This section looks for the biaxial strain in the (10-10) plane at which InP (wurtzite) has a band gap of 0.460 eV. A deviation of 0.007 eV is allowed. The calculations use LDA in GPAW 26.7.0. The atomic positions and cells were relaxed with HSE06 beforehand. The set of possible settings is -2.4, -1.6, -0.8 and 0 %, and no others can be run.

A first run is made at 0 %. It gives 0.439 eV.

The first result, taken at the outermost setting, was under the target. The search can only move one way from there, so -0.8 % followed, giving 0.475 eV. No setting meets the target of 0.460 eV. It falls between the results for -0.8 % and 0 %, which are neighbours. Both results miss the tolerance. The best choice is -0.8 %, which gives 0.475 eV. Linear interpolation puts the target at about -0.47 %.